I want to find the pressure at which PtTeS (P3m1) has a lattice parameter a of 3.824 Å, within 0.001 Å. For this I use PBE+D3(BJ) in GPAW 26.7.0. For this question I work with the settings 0, 0.5, 1 and 1.5 GPa only, because those are the ones at which a run can be done.

My first calculation is at 0 GPa. It gives 3.836 Å. Since the value is too high and pressure usually shortens the lattice parameters, I shift to 1 GPa. The result there is 3.828 Å. A straight line through the last two runs reaches the target at about 1.50 GPa. The nearest setting available is 1.5 GPa, which gives 3.824 Å. That meets the target 3.824 Å within the tolerance, and I stop.